Finding a wanted minimum direct gap among crystals of two elements

Among 12 crystals of two elements, one with a minimum direct gap of 0.94 eV is sought. The tolerance is 0.20 eV. Candidates are calculated one after the other with LDA in GPAW 26.7.0. Before these calculations, the structures had been relaxed with r2SCAN+D3(BJ).

For all candidates, the mean atomic mass is known in advance. The values follow.

| candidate | structure | mean atomic mass (u) |
|---|---|---|
| InS | P6_3/mmc | 73.4 |
| CS2 | rutile | 25.4 |
| MoS2 | R3m | 53.4 |
| AuBr | P4_2/ncm | 138.4 |
| SnS2 | Fd-3m | 60.9 |
| BeCl2 | CdI2 type | 26.6 |
| BeS | P-3m1 | 20.5 |
| SnS2 | I-42d | 60.9 |
| HgSe | P3_221 | 139.8 |
| PbF4 | C2/c | 56.6 |
| CuI | P3m1 | 95.2 |
| InBr3 | C2/m | 88.6 |

Earlier results cover crystals of two elements. In them, a smaller minimum direct gap usually accompanies a higher mean atomic mass. That trend guides which candidate comes next.

A first calculation for InBr3 gives 2.33 eV. The result is too high. Next comes HgSe, with a higher mean atomic mass of 139.8 u. Its value is 0.80 eV. This crystal is the one sought. The search ends.